The exercise asked at which strain along [001] under uniaxial stress the density of CoRu (Cm) reached 11.48 g/cm³, within 0.01 g/cm³. Calculations with PBEsol in VASP 6.6.1 were used to answer it. Runs could be carried out only at -4.5, -3, -1.5 and 0 %, so the search was restricted to these settings.

The first run, at -4.5 %, gave 11.57 g/cm³. Given a value that was too high, and given that stretching a crystal usually lowers its density, the search moved to -1.5 %. The calculation returned 11.39 g/cm³.

According to a straight line through the two latest points, the target lay near -3.0 %. A run at -3 %, as close to this as possible, gave 11.48 g/cm³. The result was close enough to 11.48 g/cm³, within the tolerance, and the search stopped here.

Each of the runs above appears in the table below, listed in the order of calculation.

| strain (%) | density (g/cm³) |
|---|---|
| -4.5 | 11.57 |
| -1.5 | 11.39 |
| -3 | 11.48 |